Which biaxial strain in the (0001) plane gives the wanted mean nearest-neighbour distance for Ga2TeSe (P6_3mc)

The mean nearest-neighbour distance of Ga2TeSe (P6_3mc) should come to 2.5053 Å, within 0.0010 Å. The question is which biaxial strain in the (0001) plane achieves this. Runs with r2SCAN+D3(BJ) in GPAW are used to find out. Settings are fixed in advance. They are -1.6, -0.8, 0, +0.8 and +1.6 %, and runs are possible at these only.

The opening run uses 0 %. It yields 2.4948 Å.

So far the result is too low. Since stretching a crystal usually moves its atoms apart, the search moves to +1.6 %. That run gives 2.5053 Å. This lies within the tolerance. The search took two runs.